# Crystals that contain caesium: selection by effective hole mass

The task is to find, among 16 crystals that contain caesium, one with an effective hole mass of 0.45 mₑ to within 0.06 mₑ. Candidates are calculated one by one with LDA in VASP.

The following table gives, for each candidate, the band gap as found in earlier calculations.

```
candidate                  band gap (eV)
CsRbIn2Br3F3 (R3m)                   2.3
CsHgSbSe2S (Cmc2_1)                  0.9
Cs2RbBiF6 (Fm-3m)                    4.5
Cs2TlBiF6 (Fm-3m)                    2.3
CsHgSbSe3 (Cmc2_1)                   0.8
Cs2ICl (R-3m)                        3.8
CsHgSbS3 (Cmc2_1)                    1.2
CsCaH3 (cubic perovskite)            2.6
Cs2Zn3SN2 (P6/mmm)                   0.6
CsPb2I5 (I4/mcm)                     1.9
CsPbBr2Cl (P4/mmm)                   1.2
Cs2SnPbI6 (P4/m)                     0.6
Cs2TiF6 (P-3m1)                      5.0
Cs2Zn3SeN2 (P6/mmm)                  0.6
Cs2LiLuCl6 (R-3m)                    5.0
Cs2Pb2Br3Cl3 (Cm)                    1.5
```

For crystals that contain caesium, earlier calculations indicate that the effective hole mass is mostly larger where the band gap is larger. The selection of candidates follows this trend. CsRbIn2Br3F3 is taken first. Its effective hole mass is 1.25 mₑ. With the result above the target, CsHgSbSe3 follows, having a band gap of 0.8 eV, which is smaller. Its result is 0.44 mₑ. As the value meets the target of 0.45 mₑ within the tolerance, the search ends with this crystal.